Calculations with PBE in VASP 6.6.1 are made one candidate at a time, to find which of 13 crystals that contain yttrium has a band gap of 1.2 eV, within 0.1 eV. As a starting point, here is the formation energy of each candidate from earlier calculations.

| candidate | formation energy (eV/atom) |
|---|---|
| LuY2Ni3Sb3 (P3m1) | −0.9032 |
| YCd4SbSO3 (P4mm) | −1.0181 |
| Y12SiO20 (I23) | −3.3069 |
| YSc2Al2As5 (R3m) | −0.8598 |
| Y2Al2BN5 (R3m) | −0.8227 |
| Y2TaNbO8 (P-4m2) | −3.1728 |
| Y2Si2O7 (P2_1/m) | −3.2436 |
| Y2Sc3In3N8 (Pmm2) | −0.9842 |
| Y2TiAlO6 (Fm-3m) | −3.0560 |
| YScInN3 (P3m1) | −1.0765 |
| Y2Ga8Cu (P4/mmm) | −0.4024 |
| YAlGaN3 (Cm) | −1.1044 |
| Y2Au2GeSn (P3m1) | −0.8275 |

Earlier results for crystals that contain yttrium show that those with a higher formation energy mostly have a smaller band gap, which helps guide the choice.

1. Starting with Y2Si2O7, the calculation gives 5.2 eV.
2. Since the value is above the target, Y2Al2BN5 follows, its formation energy of −0.8227 eV/atom being higher. It returns 1.2 eV.

This crystal fits, and the search ends here.